Among 15 crystals of space group Cm, one is sought whose volume per atom equals 21.3 Å³ within 0.8 Å³. Each candidate is calculated in turn with PET-OMat-S in UPET 0.3.1. Before the search, the mean atomic mass of all candidates is known. The values are given below.

| candidate | mean atomic mass (u) |
|---|---|
| AlGa4InSb6 | 96 |
| Si11C | 27 |
| Zn3CdSeS3 | 60 |
| Si3Ge13 | 64 |
| W2P3N | 79 |
| MgZnCd4Te6 | 109 |
| HfIn2SiO7 | 50 |
| NaLi2Sc3N3Cl3 | 27 |
| Co4Ni2Ru | 65 |
| Cd6Te2SeS3 | 92 |
| AlGaInSb3 | 96 |
| ZrSi5Ge4C2 | 46 |
| ZnCdSe2 | 84 |
| Ge3Sn2Te4Se | 104 |
| Cd3Te2Se | 112 |

In earlier results for crystals of space group Cm, those with a higher mean atomic mass mostly had a larger volume per atom. The search relies on this trend when choosing candidates.

Starting with AlGa4InSb6, the search obtains a volume per atom of 31.1 Å³. This is too high, so the next candidate should have a lower mean atomic mass: Zn3CdSeS3, with 60 u. It gives 22.5 Å³. Drawing a straight line through the two most recent results points to a mean atomic mass near 55 u. Among the crystals left, HfIn2SiO7, at 50 u, is nearest, and its result is 14.0 Å³. The search ended without a match. Judging from the results so far and the rule that guided the search, the sought crystal should have a mean atomic mass between 50 u and 60 u, but none of the untried candidates falls in that range. The closest result, 22.5 Å³, belonged to Zn3CdSeS3.